### NbW2 (Fmmm): setting the Fermi velocity by changing the biaxial strain in the (001) plane

This search looks for the biaxial strain in the (001) plane at which the Fermi velocity of NbW2 (Fmmm) comes to 7.5 ×10⁵ m/s, within 0.1 ×10⁵ m/s. Each run uses PBE in VASP. Only the values 0, +0.8, +1.6 and +2.4 % can be sampled in the calculations.

We start at 0 %. The result is 7.9 ×10⁵ m/s. Run one used the outermost setting, and the value came out too high. The remaining settings are all on one side. The search moved to +1.6 %. This run gave 7.5 ×10⁵ m/s. The result is within the tolerance, so the search stops. In total we made two runs.